The aim is to find the pressure at which GaP (zinc blende) has a Poisson's ratio of 0.2545, to within 0.0006. Calculations were carried out with PBEsol in Quantum ESPRESSO. Only the following settings can be computed: 0, 0.5, 1 and 1.5 GPa.

Starting at 0.5 GPa, the calculation returns 0.2476. As the value falls short of the target and the direction is not yet known, the next run is placed at 0 GPa. It gives 0.2418. The last two runs, joined by a straight line, point to approximately 1.09 GPa. At 1 GPa, the closest available setting, the value is 0.2506. A linear estimate from the last two results places the target near 1.44 GPa, so the next run is made at 1.5 GPa, yielding 0.2547. The tolerance is satisfied with this run, which concludes the search after four runs.

The runs described above are listed below in the order in which they were carried out.

```
pressure (GPa)  Poisson's ratio
0.5                      0.2476
0                        0.2418
1                        0.2506
1.5                      0.2547
```